Among 12 crystals of space group P-43m that contain selenium, one with a band gap of 2.0 eV (tolerance 0.1 eV) is sought. The band gap is calculated candidate by candidate using PBE in GPAW. The candidates and their formation energy, taken from earlier calculations, are shown below.

| candidate | formation energy (eV/atom) |
|---|---|
| Zn4SeS3 | -0.788 |
| NaLi4Ag3Se4 | -0.769 |
| CdNiAu3Se4 | 0.019 |
| Na3CaYSe4 | -1.279 |
| Na3SrYSe4 | -1.270 |
| K4SeS4 | -0.696 |
| Na3YMgSe4 | -1.131 |
| Zn4TeSe3 | -0.634 |
| Zn4Se3S | -0.733 |
| Na3Li4AgSe4 | -0.992 |
| Be4Se3S | -0.858 |
| MgCd3Se4 | -0.785 |

Candidates are picked using a trend seen in earlier results for crystals of space group P-43m that contain selenium, where a higher formation energy mostly goes with a smaller band gap.

Zn4Se3S is tried first and gives 1.3 eV. As the result is too low, the search moves to a lower formation energy, choosing Na3Li4AgSe4 (-0.992 eV/atom). This gives 1.8 eV. A straight line through the last two results puts the target at a formation energy of about -1.096 eV/atom. Of the candidates left, Na3YMgSe4 comes nearest (-1.131 eV/atom), and it gives 2.1 eV. This is the crystal being sought, so the search ends here.